## Finding the pressure that gives BeTe (zinc blende) the density we want

At which pressure does BeTe (zinc blende) reach a density of 5.31 g/cm³, within 0.02 g/cm³? I worked this out with PBEsol calculations in Quantum ESPRESSO 7.5. The setup allows runs at 0, 2, 4 and 6 GPa, but not at any other setting.

The first run, at 0 GPa, gave 5.15 g/cm³.

With the current value too low, and given that pressure raises the density, the sensible next step was 4 GPa. It produced 5.46 g/cm³.

Drawing a straight line through the last two results puts the target near 2.1 GPa, so I went to the closest setting, 2 GPa, and got 5.31 g/cm³.

Since that falls inside the tolerance, no further runs were needed. In total it took three runs.